The question is at what share of Cd replaced by Ba the Poisson's ratio of CdO (rock salt) equals 0.3445, give or take 0.0020. Each run is a PBEsol calculation in VASP. The available settings are 0, 25, 50, 75 and 100 %, and no others.

The search begins at 50 %, with a result of 0.3137. That falls short of the target. A second run at 75 % should show the direction, and it gives 0.3063. That step made things worse. Going the other way, to 0 %, gives 0.3489. Since the target falls between 0 % and 50 %, we try 25 %, in between, and get 0.3445. Close enough to the target of 0.3445. The search ends after four runs.